Finding the share of In replaced by Al that gives In6As5P (Pm) its wanted effective hole mass

The aim is to find the share of In replaced by Al at which In6As5P (Pm) attains an effective hole mass of 0.091 mₑ, to within 0.009 mₑ. Calculations with r2SCAN in GPAW provide the answer. We restrict the runs to 16.7, 66.7, 83.3 and 100 %, and no intermediate settings are computed.

The first run, at 83.3 %, gives 0.281 mₑ. We need a second point to find the direction, as the result is too high. At 66.7 %, the calculation yields 0.248 mₑ. The last step helps but does not reach the target. Moving on to 16.7 % yields 0.095 mₑ. This meets the target of 0.091 mₑ within the tolerance, so no further runs are needed.